Sought is the one among 12 films that contain carbon whose work function equals 4.28 eV within 0.08 eV. Each candidate is calculated in turn with PBE using Quantum ESPRESSO.

Listed below is the mean nearest-neighbour distance for each candidate, as found in earlier calculations.

| candidate | crystal structure | film | mean nearest-neighbour distance (Å) |
|---|---|---|---|
| VC(001) | rock salt | 16.6 Å | 2.0317 |
| Ta3Nb2C5(001) | – | 11 Å, Nb at the surface | 2.1897 |
| ZrHf2C3(001) | Immm | 19.8 Å | 2.2873 |
| Nb2CO(10-10) | R-3m | 5.5 Å | 2.0889 |
| Ta4WC5(100) | I4/m | 3.5 Å | 2.0804 |
| Si5Ge3C2(100) | I-4m2 | 7.1 Å | 2.0953 |
| MoSiC2(11-20) | R3m | 9.3 Å | 1.9031 |
| TaNbCN(11-20) | P3m1 | 7.5 Å | 2.1382 |
| HfTi2CN2(010) | Immm | 4.4 Å | 2.1199 |
| HfNbCN(11-20) | R3m | 4.8 Å | 2.1568 |
| Nb2C(11-20) | CdI2 type | 4.7 Å | 2.0999 |
| Zr6CN5(100) | C2/m | 14.7 Å | 2.2478 |

For films that contain carbon, earlier results point to a trend: a larger mean nearest-neighbour distance mostly comes with a smaller work function. The choice of candidates follows it.

1. For Ta4WC5(100), the first candidate, the result is 4.10 eV.
2. With the value below the target, VC(001) is tried next for its smaller mean nearest-neighbour distance of 2.0317 Å. The result is 4.24 eV.

That is close enough to 4.28 eV, so the search stops after two runs.